## Searching crystals that contain silicon for a target density

The search is for a crystal among 9 crystals that contain silicon whose density is 6.8 g/cm³, within 0.2 g/cm³. Candidates are calculated one at a time with PBE in the unnamed plane-wave code. The candidates and their known mean atomic masses are as follows.

| candidate | structure | mean atomic mass (u) |
|---|---|---|
| SiO2 | P3_221 | 20.03 |
| WSi2 | Pnnm | 80.00 |
| Si3S | I4/mmm | 29.08 |
| Si3Ge2 | P-6m2 | 45.90 |
| Si3Sn | Im-3m | 50.74 |
| SiBN2 | P6/mmm | 16.73 |
| Ni2Si | P4mm | 48.49 |
| Si4N | P6/mmm | 25.27 |
| WSiB4 | F-43m | 42.53 |

Since earlier results for crystals that contain silicon mostly pair a higher mean atomic mass with a higher density, the candidates are chosen accordingly.

1. The calculation for the first candidate, Si3S, yields 2.9 g/cm³.
2. The result is too low. The next candidate therefore has a higher mean atomic mass: WSi2, at 80.00 u, which gives 6.8 g/cm³.

This crystal meets the target, and the search ends after two runs.